To find a crystal with a mean nearest-neighbour distance of 2.590 Å, within 0.020 Å, among 9 crystals of space group Pm that contain selenium, the candidates are calculated successively with PBE+D3(BJ) in GPAW.

Known values of the mean atomic mass for all candidates are collected in the table below.

```
candidate       mean atomic mass (u)
ReMo3Se3S5                      72.6
Al6Ga2Te3Se5                    67.4
Bi4Sb4Te3Se3S6                 106.8
NbW3Se4S4                       90.7
VW3Te6Se2                      127.2
Bi4Se3SI4                      134.4
BiSbTe2Se                      133.0
ZrHfSeS5                        63.6
BiSb6AsSe12                     98.1
```

In earlier results for crystals of space group Pm that contain selenium, the mean atomic mass and the mean nearest-neighbour distance mostly rise together, those with a higher mean atomic mass having a larger mean nearest-neighbour distance. This serves as a guide to the choice.

BiSb6AsSe12 is calculated first and gives 2.787 Å.

The result lies above the target. A candidate with a lower mean atomic mass is therefore selected, namely ReMo3Se3S5, at 72.6 u, and its calculation yields 2.428 Å.

Drawing a straight line through the two most recent results, the target corresponds to a mean atomic mass of approximately 84.1 u. The closest remaining candidate is NbW3Se4S4, at 90.7 u, which gives 2.454 Å.

On the basis of the results obtained so far and the criterion that guided the search, the desired crystal would be expected to have a mean atomic mass between 90.7 u and 98.1 u. None of the remaining candidates falls within this interval, and the search therefore ends without a match. The closest result was that of NbW3Se4S4, at 2.454 Å.